Calculations with LDA in the unnamed plane-wave code are used to search 10 crystals of space group Cmmm. The target is a formation energy of −0.4226 eV/atom, with a tolerance of 0.0800 eV/atom. One candidate is calculated at a time.

The table gives the mean atomic mass of each candidate. These values are known in advance.

| candidate | mean atomic mass (u) |
|---|---|
| TiTaSi2 | 71 |
| Al3Fe5 | 45 |
| Al3Ni5 | 47 |
| NbSbO4 | 46 |
| MgGa2As2 | 63 |
| AlAu | 112 |
| NbSbSe4 | 88 |
| Co3PdSi8 | 42 |
| HfTiSi2 | 71 |
| NbAsO4 | 39 |

We draw on earlier results for crystals of space group Cmmm. In these, a higher mean atomic mass usually comes with a higher formation energy. The search is guided accordingly.

The first candidate is AlAu. Its formation energy comes out as −0.3338 eV/atom.

The value is too high. A lower mean atomic mass is called for, so TiTaSi2 comes next (71 u). The result is −0.4543 eV/atom.

This is the crystal we were looking for.